# Selection from crystals of space group R32 for a given maximum zone-centre phonon frequency without LO shift

Looking among 10 crystals of space group R32 for a maximum zone-centre phonon frequency without LO shift of 659.26 cm⁻¹ within 9.00 cm⁻¹. Maximum zone-centre phonon frequency without LO shift is calculated for one candidate at a time, with SevenNet-l3i5+D3(BJ) in SevenNet 0.13.0. The volume per atom of each candidate is known from earlier calculations.

\begin{tabular}{lr}
\hline
candidate & volume per atom (Å³) \\
\hline
YAlO3 & 11.445 \\
YSc2TiO6 & 12.124 \\
AlInO3 & 10.709 \\
YGaO3 & 12.243 \\
NaLiTa2Se6 & 22.961 \\
Mg2SiCO6 & 10.060 \\
ZrIn2PbO6 & 13.642 \\
NdLu2YO6 & 14.047 \\
NaLiTa2S6 & 19.743 \\
YInO3 & 13.880 \\
\hline
\end{tabular}

The choice is guided by earlier results for crystals of space group R32: where the volume per atom is larger, the maximum zone-centre phonon frequency without LO shift is mostly lower.

Mg2SiCO6 first: 1311.40 cm⁻¹.

To bring the result down, NaLiTa2S6 was tried, having a larger volume per atom of 19.743 Å³. It gives 480.41 cm⁻¹.

The result is too low, so NdLu2YO6 follows, its volume per atom smaller at 14.047 Å³. Result 663.31 cm⁻¹.

This crystal meets the target of 659.26 cm⁻¹ within tolerance. Search ends.